# The thickness of a film with (100) faces at which RbAuO2 (Cmcm) reaches a target mean nearest-neighbour distance

We ask at which thickness of a film with (100) faces the mean nearest-neighbour distance of RbAuO2 (Cmcm) reaches 2.1866 Å within 0.0010 Å, and answer this with PBEsol calculations in Quantum ESPRESSO. We compute this quantity only at 4.7, 7.1, 9.4 and 11.8 Å.

The search begins at 7.1 Å, which yields 2.1767 Å. Being too low, this result needs a second run to indicate the direction. At 4.7 Å, we obtain 2.1666 Å.

This moves away from the target. Turning to the other side, we run at 11.8 Å and obtain 2.1861 Å. With this value inside the tolerance around the target of 2.1866 Å, the search concludes.